Using the unnamed code and r2SCAN, we search for the biaxial strain in the (11-20) plane at which KNbO3 (R3m) reaches a maximum zone-centre phonon frequency without LO shift of 603.11 cm⁻¹ within 2.00 cm⁻¹. Calculations are available only at the following settings: -2, -1, 0, +1 and +2 %.

The first run, at 0 %, gives 591.56 cm⁻¹. So far the value is below the target. A second point at -2 % gives 579.25 cm⁻¹. A straight line through the last two runs reaches the target at about +1.9 %. The nearest available setting is +2 %, which gives 615.16 cm⁻¹. Next, a straight line through the two latest points suggests about +0.7 %. The nearest available choice, +1 %, yields 602.35 cm⁻¹. Here the result meets the target within the tolerance, and the search is complete after four runs.